We want the biaxial strain in the (001) plane that brings the maximum zone-centre phonon frequency without LO shift of SnPbO2 (P4mm) to 536 cm⁻¹, with a tolerance of 4 cm⁻¹. To find it, we run calculations with r2SCAN+rVV10 in VASP at several settings. Only the settings -4.5, -3, -1.5 and 0 % are open to us, so we work with these.

As a starting point we take 0 %, which gives 457 cm⁻¹. We began at one end of the range and got a value below the target. The search can only continue in one direction now. Trying -3 % gives 510 cm⁻¹. Drawing a straight line through the last two points, we expect the target near -4.5 %. We run the closest setting, -4.5 %, and get 537 cm⁻¹. We are within the tolerance now, and the search stops.